Films that contain magnesium: selection by ionisation energy

Among 14 films that contain magnesium, one is sought whose ionisation energy lies within 0.10 eV of 5.88 eV. The ionisation energy is obtained candidate by candidate from HSE06 calculations in VASP 6.6.1.

Earlier calculations give the band gap of every candidate, as set out in the following table.

```
candidate           crystal structure    film  band gap (eV)
Ba2MgAs2(100)                  Cmc2_1   9.1 Å            1.0
MgS(11-20)                   wurtzite   6.0 Å            4.3
MgSn2Pb2Se5(100)                 Imm2   8.3 Å            1.5
MgHgS2(010)                        Cm  10.3 Å            2.7
MgCN2(11-20)                 P6_3/mmc   8.1 Å            4.3
MgHgTe2(110)                    I-42d   9.1 Å            2.2
SrMg2As2(10-11)                 P-3m1  16.9 Å            2.0
MgZnSe2(110)                    I-42d   8.2 Å            3.4
MgZn3Cd2S6(10-10)                P31m   5.9 Å            3.6
MgVO3(010)                       Cmcm  20.3 Å            3.6
Mg2Zn3TeSe4(11-20)                R3m   8.2 Å            3.0
Mg2ZnCdSe4(100)                 I-42m  14.8 Å            1.5
MgZnTe2(110)                    I-42d  20.0 Å            2.8
Mg2ZnCd2S5(100)                  Imm2   8.0 Å            3.3
```

The choice is guided by earlier results for films that contain magnesium, in which a larger band gap is mostly accompanied by a higher ionisation energy.

Starting with MgSn2Pb2Se5(100), one obtains 4.74 eV.

The value lies below the target, so MgHgS2(010), whose band gap of 2.7 eV is larger, is calculated next, giving 6.62 eV.

The straight line through the two most recent results meets the target at a band gap of about 2.2 eV. Nearest of the rest is MgHgTe2(110), at 2.2 eV, with a result of 5.86 eV.

That result is within the tolerance, and this crystal is therefore the one sought.